We looked for the share of Ta replaced by Nb at which Ta2O5 (Pbam) has a lattice parameter c of 3.5215 Å, to within 0.0008 Å, using LDA in the unnamed code. Only the settings 0, 25, 50, 75 and 100 % were available for the runs.

At 50 %, the first calculation gave 3.5179 Å. Too low. With only one point the direction was unclear, so we ran a second calculation at 100 %, which gave 3.5093 Å. The last two runs, joined by a straight line, pointed to about 29 %. The next run was at 25 %, the nearest available setting, and gave 3.5212 Å. With that, the target was met and the search was closed.